The task is to find, among 10 crystals of space group P6_3mc, a crystal whose maximum zone-centre phonon frequency without LO shift is 196.9 cm⁻¹, with a tolerance of 7.0 cm⁻¹. Each candidate is calculated in turn using PBE+D3(BJ) in Quantum ESPRESSO. For each candidate, the mean nearest-neighbour distance is already known from previous calculations. These values are collected below.

\begin{tabular}{lr}
\hline
candidate & mean nearest-neighbour distance (Å) \\
\hline
CdI2 & 3.002 \\
SnS2 & 2.584 \\
Ga2SeS & 2.408 \\
CdCl2 & 2.652 \\
BiTeCl & 2.989 \\
CdBr2 & 2.794 \\
In2SbI & 2.931 \\
HgPbTeSe & 2.810 \\
BiTeF & 2.705 \\
LaTeCl & 3.005 \\
\hline
\end{tabular}

Earlier results for crystals of space group P6_3mc show that those with a larger mean nearest-neighbour distance mostly have a lower maximum zone-centre phonon frequency without LO shift. This guides the choice of the next candidate.

The first candidate is LaTeCl, whose maximum zone-centre phonon frequency without LO shift comes out as 185.7 cm⁻¹.

The result is below the target. We therefore move to a smaller mean nearest-neighbour distance and take BiTeCl (2.989 Å), which gives 194.6 cm⁻¹.

The result fits the target, so this is the crystal in question. In all, two runs were made.